Setting the density of HfO2 (fluorite) by pressure

This section determines the pressure at which HfO2 (fluorite) has a density of 10.991 g/cm³, within 0.020 g/cm³, using MS2 in GPAW 26.7.0. Only the following settings are available for the runs: 0, 3, 6 and 9 GPa.

With the first setting, 0 GPa, the value is 10.870 g/cm³.

So far the value is too low. Since pressure raises the density, the next setting lies on the side that corrects this, and 3 GPa gives 10.986 g/cm³. Since the result falls within the tolerance of the target, the search ends.